## Candidate crystals that contain tantalum for a prescribed mean nearest-neighbour distance

We seek a crystal with a mean nearest-neighbour distance of 2.54 Å, within 0.02 Å, among 9 crystals that contain tantalum. Each candidate is calculated in turn with r2SCAN, using VASP. The candidates and their known mean atomic masses are listed below.

<table>
<tr><th>candidate</th><th>mean atomic mass (u)</th></tr>
<tr><td>TaNbCo6 (P4/mmm)</td><td>78.43</td></tr>
<tr><td>TaNbAs2 (Cm)</td><td>105.92</td></tr>
<tr><td>Ta3WC4 (Pmmm)</td><td>96.84</td></tr>
<tr><td>Ta5NbC3 (Cm)</td><td>114.85</td></tr>
<tr><td>TaAlN2 (P-3m1)</td><td>58.99</td></tr>
<tr><td>Ta3NbN4 (C2/c)</td><td>86.47</td></tr>
<tr><td>TaRu (R-3m)</td><td>141.01</td></tr>
<tr><td>TaW2Mo (C2/m)</td><td>161.15</td></tr>
<tr><td>TiTaNbRu3 (Amm2)</td><td>104.16</td></tr>
</table>

In crystals that contain tantalum, the mean nearest-neighbour distance has mostly increased with the mean atomic mass in earlier results. The search relies on this tendency when choosing candidates.

The first candidate is TaW2Mo. Its mean nearest-neighbour distance comes out as 2.75 Å. The target lies below this value. The next crystal should have a lower mean atomic mass, and TaRu, at 141.01 u, is chosen. Its result is 2.71 Å. Too high a value calls for a lower mean atomic mass. The candidate TaNbAs2, with 105.92 u, is calculated next and gives 2.62 Å. The last two results define a straight line that meets the target at a mean atomic mass near 74.73 u. The candidate TaNbCo6, with 78.43 u, comes closest. The calculation gives 2.55 Å. This crystal is therefore the one sought, and the search ends.